At which biaxial strain in the (001) plane does the in-plane stress of Ta3Co5Rh2Ru2 (Pmm2) reach -11.64 GPa, within 1.00 GPa? Calculations with PBE in VASP should answer this. Only a fixed set of settings can be run here: -3, -1.5, +1.5 and +3 %.

At -1.5 %, the result is -5.56 GPa.

We are too high at the moment. Since more stretching needs more tensile stress, -3 % is the sensible next step. It comes out at -12.07 GPa.

That matches -11.64 GPa within the tolerance, so no more runs are needed.